For ScInPN (P3m1), find the biaxial strain in the (0001) plane that gives a volume per atom of 19.415 Å³, within 0.020 Å³. Method PET-OMAD-S, program UPET 0.3.1. Choice of setting is restricted to 0, +0.75, +1.5 and +2.25 %.

First run at 0 %: 19.122 Å³.

So far the value is too low. It is known that stretching a crystal usually gives it more volume, so the next run uses +1.5 % and gives 19.421 Å³.

This lies within tolerance. No further runs are needed.